Objective: a density of 12.38 g/cm³ ± 0.01 g/cm³ for Co2NiPt (P3m1), reached by adjusting the strain along [1-100] under uniaxial stress. Method: MACE-MPA-0, run in MACE. The search is confined to -2.4, -1.6, -0.8 and 0 %, since runs are possible at these settings only.

Run 1 at 0 %: 12.34 g/cm³.

The result so far is too low, and stretching a crystal usually lowers its density. On that basis the search continues with -0.8 %, which returns 12.37 g/cm³. This agrees with the target within tolerance, which ends the search.